Target: a minimum direct gap of 2.4 eV, within 0.1 eV. Candidates: 14 crystals that contain gallium. I calculate them one by one with LAK, in VASP.

I start from the volumes per atom calculated earlier for each candidate.

| candidate | structure | volume per atom (Å³) |
|---|---|---|
| Al2GaInO6 | R3 | 10.0 |
| GaAlAs2 | P3m1 | 23.7 |
| AlGaIn4N6 | P3 | 14.3 |
| Ga3B2N5 | I-4m2 | 9.2 |
| Al2GaInSe6 | R3 | 22.7 |
| YGaIn4N6 | P3 | 15.7 |
| AlGa2BN4 | Pm | 9.9 |
| Ga3AlN4 | P-43m | 11.4 |
| Al3Ga2As2P3 | R3m | 22.0 |
| GaIn3N4 | P-4m2 | 15.0 |
| GaIn4BN6 | P3 | 13.3 |
| ScAl2Ga3N6 | P31m | 11.8 |
| Al2GaInN4 | Cm | 12.2 |
| GaIn2AsP2 | P3m1 | 25.8 |

My choice follows earlier results for crystals that contain gallium, in which the minimum direct gap is mostly smaller where the volume per atom is larger.

AlGaIn4N6 comes first. It gives 1.0 eV. Too low a result was obtained, and the next candidate, Ga3B2N5, was picked for its smaller volume per atom of 9.2 Å³. Its result is 3.6 eV. Linear estimate: the target lies near a volume per atom of 11.6 Å³. The closest remaining candidate is Ga3AlN4 (11.4 Å³), which gives 3.0 eV. A straight line through the last two results puts the target at a volume per atom of about 13.6 Å³. Of those left, GaIn4BN6 comes nearest, at 13.3 Å³. It gives 0.8 eV. A linear estimate gives a volume per atom of about 11.9 Å³. Among the remaining candidates, ScAl2Ga3N6 is closest with 11.8 Å³. It gives 3.5 eV. The last two results, joined by a straight line, point to a volume per atom of about 12.4 Å³. I pick Al2GaInN4, at 12.2 Å³, and get 2.4 eV. That matches 2.4 eV, so the search ends here.